Finding the biaxial strain in the (001) plane at which In2AsP (Pm) reaches a target band gap

Question: at which biaxial strain in the (001) plane does the band gap of In2AsP (Pm) reach 0.889 eV, within 0.020 eV? Calculations with HSE06 in VASP answer it. The geometries are those relaxed beforehand with r2SCAN. Runs are possible only at 0, +0.8, +1.6 and +2.4 %.

The first try uses +0.8 % and yields 0.792 eV. The value lies below the target, and a single point gives no direction. We therefore try +2.4 % and get 0.570 eV. By a straight line through the two latest runs, the target falls at about +0.10 %. The closest setting, 0 %, yields 0.900 eV. This meets the target of 0.889 eV within the tolerance, and the search stops.